Crystals that contain indium: selection by minimum direct gap

The search covers 11 crystals that contain indium and seeks a minimum direct gap of 2.4 eV, within 0.1 eV. Each step is one PBEsol calculation in GPAW. From earlier calculations, the candidates have the following formation energies:

| candidate | structure | formation energy (eV/atom) |
|---|---|---|
| YInN2 | C2/m | -0.84 |
| CuInS2 | R-3m | -0.39 |
| InCd2AgS4 | Pmn2_1 | -0.54 |
| Sc2Al2InN5 | Immm | -1.18 |
| InAlSb2 | Pmn2_1 | -0.09 |
| YSc2In3N6 | P3m1 | -0.90 |
| AlIn4SbP4 | I-4 | -0.24 |
| KInSe2 | I-42d | -0.85 |
| MgZnIn4O8 | F-43m | -1.76 |
| MgInS2I | P2/m | -0.73 |
| Al2GaInO6 | R3 | -2.37 |

Guide: among crystals that contain indium, earlier results link a higher formation energy with a smaller minimum direct gap in most cases.

Sc2Al2InN5 is calculated first and gives 1.5 eV.

The value falls short of the target, so the choice moves to a lower formation energy. Al2GaInO6 (-2.37 eV/atom) gives 3.3 eV.

A straight line through the last two results puts the target at a formation energy of about -1.77 eV/atom. Of those left, MgZnIn4O8 (-1.76 eV/atom) is nearest and gives 1.6 eV.

After three runs, the search ends without a match. The results so far and the rule that guided the search put the wanted formation energy between -2.37 eV/atom and -1.76 eV/atom, but no untried candidate falls in that range. The closest result was that of MgZnIn4O8, at 1.6 eV.